Mean nearest-neighbour distance of GaCo6PdN2 (P4/mmm) as a function of shear strain between [110] and [001]

The task is to find the shear strain between [110] and [001] at which GaCo6PdN2 (P4/mmm) has a mean nearest-neighbour distance of 2.0041 Å, within 0.0007 Å. The runs use MACE-MPA-0 in MACE 0.3.16. The calculations can be done at 0, +1.5, +3 and +4.5 % and at no other setting.

At 0 %, the first run gives 2.0091 Å.

A value that is too high at an end setting leaves one direction open. The search takes that direction. +1.5 % gives 2.0060 Å.

From the last two runs, a straight line puts the target at about +2.4 %. At +3 % the value is 2.0025 Å.

No setting meets the tolerance. +1.5 % and +3 % are neighbouring settings. The target 2.0041 Å lies between their results, but neither result is close enough. The closer one is +3 %, with 2.0025 Å. A straight line between the two results reaches the target at about +2.3 %.

The runs described so far are listed below in order.

```json
[
  {"strain (%)": 0, "mean nearest-neighbour distance (Å)": 2.0091},
  {"strain (%)": 1.5, "mean nearest-neighbour distance (Å)": 2.0060},
  {"strain (%)": 3, "mean nearest-neighbour distance (Å)": 2.0025}
]
```